How to set the biaxial strain in the (0001) plane so that LaHg2 (P6/mmm) reaches a chosen density

At what biaxial strain in the (0001) plane does LaHg2 (P6/mmm) reach a density of 11.312 g/cm³, to within 0.007 g/cm³? Calculations with r2SCAN in the unnamed plane-wave code can settle this. You can't pick an arbitrary value here. Runs are possible only at -3, -2, -1 and 0 %.

I started at 0 %, which gives 11.250 g/cm³. The value so far is too low. Since stretching a crystal usually lowers its density, the next setting to try is -2 %, and that gives 11.368 g/cm³.

The linear estimate through the last two runs is about -1.1 %. Running the nearest setting, -1 %, gives 11.312 g/cm³. That meets the target within the tolerance, and the search ends here.